We wanted to find the pressure at which LuYAl2O6 (I-42m) had a maximum zone-centre phonon frequency without LO shift of 877.63 cm⁻¹, give or take 4.00 cm⁻¹. For that we ran r2SCAN in the unnamed plane-wave code. Only the settings 0, 5, 10, 15 and 20 GPa are admissible for the calculations.

To begin with we ran at 10 GPa, and the result was 854.84 cm⁻¹. The value was below the target, but a single point did not show the direction, so we tried 5 GPa next and got 833.38 cm⁻¹.

A straight line through the last two runs reached the target at about 15.3 GPa. The nearest setting available was 15 GPa, and it gave 875.20 cm⁻¹. This was close enough to 877.63 cm⁻¹, so no further runs were needed.